Using PBEsol in Quantum ESPRESSO, we search for the pressure at which Sr2CaWO6 (Fm-3m) has a minimum direct gap of 2.934 eV, to within 0.005 eV. Calculations are available only at 0, 2, 4, 6 and 8 GPa.

The calculation at 4 GPa, the starting point, gives 2.958 eV. Since the result exceeds the target and the direction of change is not yet known, a second run follows at 2 GPa, yielding 2.935 eV. The target of 2.934 eV is thus met within the tolerance, and the search stops here.